We search 12 crystals that contain zinc for a band gap of 3.18 eV, within 0.10 eV. Each candidate is calculated in turn with PBE0 in VASP 6.6.1. All structures were first relaxed with PBEsol. The calculations here used those structures. The mean atomic mass of each candidate is already known. The table lists it.

```
candidate       structure  mean atomic mass (u)
LiZnN        half-Heusler                    29
Zn5HgS6                Pm                    60
ScZnInO4              R3m                    41
TiZnO3                R-3                    32
Zn3Cd2Se2S3           R3m                    68
Zn6TeS5              P31m                    57
HgZnTe2            P6_3mc                   130
LiZnP        half-Heusler                    34
Zn3CdTe4            P-43m                   102
MgZnCd2S4              Cm                    55
VZn2AsO7               Cm                    34
ZnCdHgS3             P3m1                    79
```

In earlier results for crystals that contain zinc, the mean atomic mass and the band gap mostly move in opposite directions. A higher mean atomic mass thus points to a smaller band gap. This guides the choice.

1. First comes VZn2AsO7. Its result is 4.93 eV.
2. Since the result is too high, ZnCdHgS3 comes next. Its mean atomic mass of 79 u is higher. The calculation gives 2.29 eV.
3. Too low. The next candidate should have a lower mean atomic mass. MgZnCd2S4, at 55 u, gives 3.51 eV.
4. A straight line through the last two results puts the target at a mean atomic mass of about 61 u. Of the crystals left, Zn5HgS6 comes nearest, with 60 u. It gives 3.21 eV.

The crystal matches the target within the tolerance. The search ends.